At which thickness of a film with (11-20) faces does the mean nearest-neighbour distance of AlGaSbAs (R3m) reach 2.4895 Å, within 0.0003 Å? Calculations with PET-MAD-S 1.6 in UPET 0.3.1 answer this. Only the values 4.2, 6.3, 8.4 and 10.6 Å can be sampled in the calculations.

We start at 4.2 Å. The result is 2.4611 Å. Run one used the outermost setting, and the value came out too low. The remaining settings are all on one side. The search moved to 8.4 Å. This run gave 2.4904 Å. A setting between 4.2 Å and 8.4 Å is next, since the target lies between their results. At 6.3 Å, the value is 2.4896 Å. The result is within the tolerance, so the search stops. In total we made three runs.